For Si2GeSn (P3m1), the biaxial strain in the (11-20) plane giving a density of 4.25 g/cm³ within 0.01 g/cm³ is searched for, using PBEsol as implemented in GPAW. The settings considered here are restricted to 0, +0.8, +1.6 and +2.4 %.

At 0 %, a value of 4.33 g/cm³ is obtained.

It is known that stretching a crystal usually lowers its density. With the current value too high, the calculation was therefore repeated at +1.6 %, which yielded 4.25 g/cm³.

With 4.25 g/cm³ at +1.6 %, the target is met within the tolerance.